The aim is to find which of 12 crystals of space group P2/m that contain nitrogen has a density of 8.082 g/cm³, within 0.200 g/cm³. The density is calculated for one candidate at a time with PBEsol in Quantum ESPRESSO 7.5.

Known values of the mean atomic mass for all candidates are given in the table.

| candidate | mean atomic mass (u) |
|---|---|
| Y2AlInN4 | 47.0 |
| ZrW2MoN4 | 76.4 |
| La4H2N3F | 61.9 |
| Y6ScAlN8 | 44.8 |
| Sc3AlInN5 | 34.7 |
| YSc7N8 | 32.2 |
| HfNb7N8 | 58.8 |
| TiNb7N8 | 50.6 |
| ZrHfTiRuN4 | 59.3 |
| Zr6HfTiN8 | 55.4 |
| HfTiN2 | 63.6 |
| YSc2InN4 | 43.7 |

In selecting candidates, use was made of the observation that crystals of space group P2/m that contain nitrogen with a higher mean atomic mass mostly have a higher density, according to earlier results.

The first candidate is YSc2InN4, with a calculated density of 5.900 g/cm³.

The result lies below the target, so Zr6HfTiN8, whose mean atomic mass is higher at 55.4 u, is calculated next. It yields 8.030 g/cm³.

This crystal is therefore the one sought.